**Matching a required effective hole mass among crystals that contain aluminium**

Which of 14 crystals that contain aluminium reaches an effective hole mass of 0.40 mₑ, within 0.05 mₑ? Candidates are calculated one after another with r2SCAN+D3(BJ)-ATM in the unnamed plane-wave code. The candidates and their band gaps, from earlier calculations:

| candidate | band gap (eV) |
|---|---|
| AlGaAg2S4 (I-4) | 2.083 |
| AlGa2As2P (P3m1) | 1.524 |
| GaAlSb2 (P3m1) | 0.560 |
| AlIn5N6 (P31m) | 0.634 |
| NbAlO4 (Pbcn) | 3.217 |
| AlIn3P4 (P-43m) | 1.758 |
| BaHfAl2O6 (R32) | 3.802 |
| Al2In2SbAsP2 (Pmm2) | 1.152 |
| Al5SbAs4 (Imm2) | 1.210 |
| Al3As2P (Cmc2_1) | 2.172 |
| Al2InSb3 (Cm) | 1.186 |
| BaZrAl2O6 (R32) | 3.544 |
| AlCl3 (C2/m) | 5.860 |
| Al2SbAs (P3m1) | 1.032 |

Among crystals that contain aluminium, a larger band gap has mostly gone with a larger effective hole mass in earlier results. The search uses this to choose candidates. Starting with Al2InSb3, the calculated effective hole mass is 0.16 mₑ. To raise the value, AlIn3P4 (band gap 1.758 eV, so larger) is tried: 0.26 mₑ. A straight line through the last two results puts the target at a band gap of about 2.559 eV. Closest among those left is Al3As2P (2.172 eV), which gives 0.38 mₑ. The result lies within the tolerance, so the search stops at this crystal.